This memo records a search for the strain along [100] under uniaxial stress at which Ga2O3 (C2/m) reaches a minimum direct gap of 2.16 eV, give or take 0.01 eV. All runs use PBE+D3(BJ) in CP2K 2026.2. All structures used here had already been relaxed with PBEsol. The settings open to me are 0, +1.2, +2.4 and +3.6 %. Nothing in between can be run.

A first calculation at 0 % yields 2.27 eV.

The first run was at the end of the setting range, and its value was too high. With only one direction left, I moved to +1.2 %, which gave 2.22 eV.

A linear estimate from the last two points puts the target near +2.6 %. I ran the closest setting, +2.4 %, and got 2.16 eV.

That meets the target within tolerance. I ended the search after three runs.

The complete run log, in order of execution, is as follows.

| strain (%) | minimum direct gap (eV) |
|---|---|
| 0 | 2.27 |
| 1.2 | 2.22 |
| 2.4 | 2.16 |